Which of the 12 crystals of four elements has a mean nearest-neighbour distance of 1.758 Å, to within 0.030 Å? The mean nearest-neighbour distance is calculated for one candidate at a time with SevenNet-l3i5+D3(BJ) in SevenNet 0.13.0.

The candidates, with their known values of mean atomic mass, are as follows.

```
candidate,mean atomic mass (u)
Hf2SiSnO8 (I-4m2),52.65
GaIn5Se4S2 (Cm),85.32
LaMgScO4 (Aem2),38.88
ZrSi4GeN8 (Pm),27.73
Sr2TiSnO6 (P4/mmm),43.78
GaInAsP (Pmm2),72.61
LiZr2AlO6 (Pmm2),31.24
Ga4In4Se7S (P3m1),82.69
ScInCu2O4 (C2/m),43.86
ScGaIn2O6 (P-6m2),44.03
In2SiGeO7 (Cm),40.21
RbGaH8N4 (P4/n),15.66
```

In earlier results for crystals of four elements, crystals whose mean atomic mass is higher mostly have a mean nearest-neighbour distance that is larger as well. This trend steers the search.

We begin with LaMgScO4, which gives 2.024 Å.

Since the value is too high, ZrSi4GeN8 is tried next because of its lower mean atomic mass of 27.73 u. Its result is 1.761 Å.

This crystal meets the target of 1.758 Å, which concludes the search after two runs.